This section finds the thickness of a film with (100) faces that gives Li2CdSiO4 (C2/m) an ionisation energy of 2.66 eV. The tolerance is 0.01 eV. PBE+D3 calculations in VASP are used. The crystal structures were relaxed beforehand with PBEsol. Only the settings 4.8, 9.6, 14.4 and 19.2 Å can be used.

We start at 4.8 Å. The result is 3.25 eV. The search started at an end of the range. That result is too high. The remaining settings all lie on one side. We run 14.4 Å next and obtain 2.68 eV.

The last step went the right way but not far enough. The next run is at 19.2 Å. It gives 2.66 eV. At 19.2 Å, the result of 2.66 eV lies within tolerance of the target. The search ends here.